Task: among 13 crystals that contain oxygen, identify one whose maximum lasting d-shell moment is 2.0 μB to within 0.1 μB. The maximum lasting d-shell moment is obtained with PBEsol+DMFT calculations in w2dynamics 1.1.5 on the bands of Quantum ESPRESSO 7.5, one crystal at a time. Before these calculations, the structures were relaxed with PBEsol. The DMFT results are for the paramagnetic state at 600 K. From earlier calculations, the maximum instantaneous d-shell moments of the candidates are as follows.

```
candidate      structure  max. instantaneous moment of a d shell (μB)
VPbO2               R-3m                                          2.2
Ba2MnCu2Se2O2     I4/mmm                                          4.7
ZnCuO2            P4/mmm                                          1.0
Nd2NiO4           I4/mmm                                          1.9
CoO            rock salt                                          2.9
SrMoO3            I4/mcm                                          1.8
La2CuO4           I4/mmm                                          0.7
TiCrO3               R3c                                          2.5
CaMoO3            I4/mcm                                          1.8
CdCo3O4            Pm-3m                                          2.9
LaNiPO            P4/nmm                                          1.0
V2CdO6              C2/m                                          1.5
LiCuIr2O6             R3                                          1.0
```

For crystals that contain oxygen, earlier results show the maximum lasting d-shell moment is mostly larger where the maximum instantaneous d-shell moment is larger. That points the way.

Candidate 1 is Ba2MnCu2Se2O2, with a maximum lasting d-shell moment of 4.7 μB. The value is too high. Moving to a smaller maximum instantaneous d-shell moment, TiCrO3 (2.5 μB) gives 2.2 μB. From the last two results, a straight line places the target at about 2.3 μB in maximum instantaneous d-shell moment. We take VPbO2 (2.2 μB) and obtain 1.9 μB. That is close enough to the target, so this crystal is the answer.